At what biaxial strain in the (0001) plane is the volume per atom of TaNbC2 (P-6) 12.752 Å³, to within 0.040 Å³? We find out with PET-MAD-S 1.6 calculations in UPET. Runs are possible only at -1.2, 0, +1.2 and +2.4 %.

The first try uses 0 % and yields 12.266 Å³. With the value too low, the search turns to +1.2 %, because stretching a crystal usually gives it more volume. The run gives 12.494 Å³.

By a straight line through the two latest runs, the target falls at about +2.6 %. The closest setting, +2.4 %, yields 12.733 Å³. The value falls within the tolerance. No further run is needed.